Which pressure brings Nb2Si3C5 (R3m) to the wanted density?

At which pressure does the density of Nb2Si3C5 (R3m) come to 4.685 g/cm³, within 0.009 g/cm³? We run PET-MAD-S 1.6 calculations in UPET to find out. At present the workflow accepts just the settings 0, 2, 4 and 6 GPa.

The first run, at 2 GPa, gives 4.668 g/cm³. The last run leaves the value too low. It is known that pressure raises the density. Accordingly, the next run takes 4 GPa, giving 4.713 g/cm³. Between 2 GPa and 4 GPa, which sit next to each other among the available settings, the result crosses 4.685 g/cm³ without either run landing within the tolerance. The search reports 2 GPa as the closest, at 4.668 g/cm³. Linear interpolation gives about 2.8 GPa.